# Finding the biaxial strain in the (0001) plane at which Mg2TeS (P3m1) reaches a target band gap

At which biaxial strain in the (0001) plane does the band gap of Mg2TeS (P3m1) come to 2.42 eV, within 0.02 eV? This was determined from HSEsol calculations in VASP 6.6.1. The crystal structures used here had previously been relaxed with PBEsol. Within this study, runs can be made at -2, -1, 0, +1 and +2 % and at no other setting.

We started at 0 %, which gives 2.35 eV.

This is too low. Since one run does not show which direction to take, a second run was made at +2 %, giving 2.50 eV.

The linear estimate from the last two runs is about +0.9 %. Choosing the nearest setting, +1 %, gives 2.43 eV.

This meets the target: at +1 %, the value is 2.43 eV, after three runs in total.